### Adjusting the biaxial strain in the (0001) plane to reach a target mean nearest-neighbour distance in Al6P5N (P31m)

At which biaxial strain in the (0001) plane does the mean nearest-neighbour distance of Al6P5N (P31m) reach 2.2093 Å? We allow a tolerance of 0.0020 Å and find the answer with PBE calculations in SIESTA 5.4.2. To answer this, we work with a short list of settings: -1.2, 0, +1.2 and +2.4 %. No other settings can be used for the runs.

To start, we run the calculation at −1.2 %. It gives 2.1855 Å.

At this point the result is too low. Here a basic fact helps us: stretching a crystal usually moves its atoms apart. Following it, we choose +1.2 % for the next run and obtain 2.2092 Å. Because this is within the tolerance, the search is finished after two runs.